The minimum optical phonon frequency of 13 crystals that contain arsenic is calculated one candidate at a time, with PBEsol in the unnamed plane-wave code, until one comes within 4.00 cm⁻¹ of 44.58 cm⁻¹.

For each candidate, the volume per atom has been determined in earlier calculations:

| candidate | volume per atom (Å³) |
|---|---|
| Al2Ga2As3P (P-4m2) | 22.12 |
| BeSnAs2 (I-42d) | 21.89 |
| Ga3AlAs4 (P-43m) | 22.70 |
| In2SbAs (Pmn2_1) | 31.28 |
| AlGa2In2As5 (R3m) | 24.86 |
| GaAlAs2 (P-4m2) | 22.76 |
| SrIrAs (P6_3/mmc) | 22.68 |
| AlB5As2P4 (P3m1) | 13.47 |
| B6AsN5 (Cm) | 7.02 |
| LaZnAuAs2 (P3m1) | 21.96 |
| InNi2AsO6 (R3) | 10.22 |
| Ba2Ca3As2O2 (I4/mmm) | 24.04 |
| In3Sb2As (Imm2) | 32.37 |

Among crystals that contain arsenic, earlier calculations indicate that those with a larger volume per atom generally have a lower minimum optical phonon frequency, and the selection was made on this basis.

Al2Ga2As3P is calculated first and gives 69.50 cm⁻¹.

Since the result is too high, AlGa2In2As5 is chosen next for its larger volume per atom of 24.86 Å³. Its calculated value is 34.00 cm⁻¹.

By a straight line through the last two points, the target corresponds to a volume per atom of about 24.04 Å³. Ba2Ca3As2O2, with 24.04 Å³, is the closest of the remaining crystals and gives 48.45 cm⁻¹.

Its value lies within the tolerance, and it is thus the crystal sought.